Which strain along [100] under uniaxial stress gives SiGe (Cm) the right density

We want to find the strain along [100] under uniaxial stress at which SiGe (Cm) has a density of 3.550 g/cm³, give or take 0.007 g/cm³. To get there, we run PET-OMat-S in UPET. Keep in mind that the choices are -3, -1.5, 0, +1.5 and +3 %. We can't do a run at any other setting.

Our first run is at 0 %, and it comes out at 3.532 g/cm³. We know that stretching a crystal usually lowers its density. With the current value too low, the sensible next step is -3 %, and that gives 3.596 g/cm³. From a straight line through the last two runs, the target should be around -0.8 %. We run at -1.5 %, the nearest available setting, and get 3.565 g/cm³. No available setting hits the target. The results for -1.5 % and 0 %, which are next to each other, lie on either side of 3.550 g/cm³, but both fall outside the tolerance. The closest is -1.5 %, with 3.565 g/cm³. Linear interpolation between them gives about -0.8 %.